For MnN (I-4m2), the biaxial strain in the (001) plane is varied until the calculated density equals 5.767 g/cm³ within 0.005 g/cm³. All runs use PET-OMat-S in UPET. Calculations are available only at the settings -1.5, -0.75, 0, +0.75 and +1.5 %.

The first run, at 0 %, gives 5.745 g/cm³. The value so far is too low. Since stretching a crystal usually lowers its density, the next run used -0.75 %, which gave 5.765 g/cm³. This meets the target of 5.767 g/cm³ within the tolerance, and the search concludes after two runs.